This search concerned the biaxial strain in the (100) plane needed for SiO2 (rutile) to reach a strain normal to the plane of 1.01 %, within 0.09 %. The strain normal to the plane was calculated with LDA, using the unnamed code. Runs could be performed only at -1, -0.5, +0.5 and +1 %.

Starting at +0.5 %, the first result was −0.46 %.

The value so far was too low. Since a crystal that is stretched in a plane usually gets thinner across it, the next run used −0.5 %, which gave 0.47 %.

A straight line through the last two runs reached the target at about −1.08 %. The nearest available setting was −1 %, which gave 0.95 %.

This met the target within the tolerance, which concluded the search.